**PtRu11 (Pmm2): finding the strain along [100] under uniaxial stress that gives a target volume per atom**

We sought the strain along [100] under uniaxial stress at which the volume per atom of PtRu11 (Pmm2) reaches 14.45 Å³, within 0.01 Å³. The volume per atom was calculated with GFN1-xTB in tblite. Only -0.75, 0, +0.75 and +1.5 % are available as settings for the runs.

A first calculation at 0 % yields 14.41 Å³.

It is known that stretching a crystal usually gives it more volume. The result so far was too low, so the next setting was +0.75 %. This gave 14.47 Å³. 0 % and +0.75 % are adjacent settings, and the target of 14.45 Å³ falls between their results. Neither result lies within the tolerance. The search therefore ends without a match. The nearest result is 14.47 Å³, from +0.75 %. By linear interpolation, the target would be reached near +0.50 %.